Our task is to find, among 14 crystals that contain phosphorus, a crystal whose density equals 5.42 g/cm³ within 0.10 g/cm³. Calculations with PET-OMAD-S in UPET are carried out for one candidate at a time. The mean atomic mass of each candidate is already known and is listed below.

| candidate | structure | mean atomic mass (u) |
|---|---|---|
| SnP | P-3m1 | 74.84 |
| Al4Ga4P7N | Cm | 38.60 |
| Rb2Ti2Au2PN3 | Fmm2 | 73.36 |
| K4HgP2 | R-3m | 59.85 |
| KSn2PCl6 | P4/mmm | 52.02 |
| AlPO4 | P3_121 | 20.33 |
| In3PN2 | P3m1 | 67.24 |
| NbPO5 | P4/nmm | 29.12 |
| CdGeSbP | R3m | 84.44 |
| LuPO4 | I4_1/amd | 44.99 |
| Ba2PCl | R-3m | 85.27 |
| AlGa2As2P | Imm2 | 57.87 |
| Ga6Sb5P | Cm | 88.18 |
| GaIn3P4 | P3m1 | 67.26 |

For crystals that contain phosphorus, earlier results indicate that the density is mostly higher where the mean atomic mass is higher. The choice of candidate is guided accordingly.

We begin with CdGeSbP, for which the calculation gives 5.27 g/cm³.

The result falls short of the target. We therefore turn to Ga6Sb5P, whose mean atomic mass is higher at 88.18 u, and obtain 5.44 g/cm³.

This meets the requirement, and the search is complete after two runs.